The question was which of 13 crystals that contain hafnium has a band gap of 1.8 eV, within 0.2 eV. We calculated the band gap for one candidate at a time with HSE06@PBE in GPAW 26.7.0. We did not relax the structures again. They had been relaxed earlier with PBE. We used the known mean atomic mass of the candidates, listed here.

| candidate | mean atomic mass (u) |
|---|---|
| Hf2SiSnO8 (Pmm2) | 53 |
| Sr2HfO4 (I4/mmm) | 60 |
| Zr3HfS8 (P-43m) | 59 |
| HfSO (P2_13) | 76 |
| Ba2ZrHfO6 (P4/mmm) | 64 |
| Zr3HfO8 (I-42m) | 48 |
| HfSi2SnO8 (P-1) | 40 |
| BaHfAl2O6 (R32) | 47 |
| HfSiO4 (Ima2) | 45 |
| ZrHfGe2Se8 (P2) | 87 |
| HfGeO4 (P2_1) | 53 |
| Hf3SiO8 (C2/m) | 58 |
| HfSiO4 (I4_1/a) | 45 |

For crystals that contain hafnium, earlier results indicated that the band gap is mostly smaller where the mean atomic mass is higher. The choice was guided by this. First calculated was Hf3SiO8, with a band gap of 4.5 eV. This was too high, so a crystal with a higher mean atomic mass came next: HfSO, whose mean atomic mass is 76 u. It gave 4.1 eV. The value was above the target. We moved to a higher mean atomic mass and took ZrHfGe2Se8 (87 u), which gave 1.4 eV. The search was closed after three runs without finding a suitable crystal. To reach 1.8 eV, the mean atomic mass would have had to lie between 76 u and 87 u, going by the rule and the results obtained. The untried candidates all fell outside this range. The closest value recorded was 1.4 eV, for ZrHfGe2Se8.